### Ga5Sb4As (Cm) with the share of Ga replaced by Al varied to match a required density

The exercise asked at which share of Ga replaced by Al the density of Ga5Sb4As (Cm) reached 4.2 g/cm³, within 0.1 g/cm³. Calculations with PET-OMAD-S in UPET 0.3.1 were used to answer it. Calculations were limited to the settings 0, 20, 60, 80 and 100 %.

Starting at 20 %, we found 5.3 g/cm³. Too high, but one run alone did not reveal which way to move. A run at 60 % followed and gave 4.7 g/cm³.

According to a straight line through the two latest points, the target lay near 93 %. A run at 100 %, as close to this as possible, gave 4.2 g/cm³. The result was close enough to 4.2 g/cm³, within the tolerance, and the search stopped here.